Which of 9 films with (110) faces has an ionisation energy of 6.05 eV, within 0.10 eV? We calculate the ionisation energy for one candidate at a time, using LDA in VASP. The structures used here come from an earlier relaxation with r2SCAN. The following table gives the band gap of every candidate, taken from earlier calculations.

```
candidate,crystal structure,film,band gap (eV)
BeSe(110),zinc blende,14.6 Å,2.2
SnSiO4(110),C222_1,15.4 Å,2.6
ReMoTe2S2(110),Imm2,10.0 Å,0.2
SiGeO4(110),C222_1,15.0 Å,4.2
BSbO4(110),I4_1/amd,4.4 Å,1.5
HfSnS4(110),Imma,10.3 Å,1.1
SnSeS(110),Imma,10.6 Å,0.5
SiGe(110),zinc blende,"15.7 Å, H-capped",0.8
Cs3AlF6(110),Fm-3m,13.0 Å,5.0
```

Earlier results for films with (110) faces show a trend. Those with a larger band gap mostly have a higher ionisation energy. I used this to choose the next candidate. The first candidate is SiGeO4(110). Its ionisation energy comes out as 8.52 eV. Since the result is too high, we look for a smaller band gap. BSbO4(110) has 1.5 eV. Its result is 8.31 eV. This is too high. So we pick a crystal with a smaller band gap: SnSeS(110), with 0.5 eV. It gives 6.02 eV. The value is close enough to 6.05 eV. This crystal is the answer.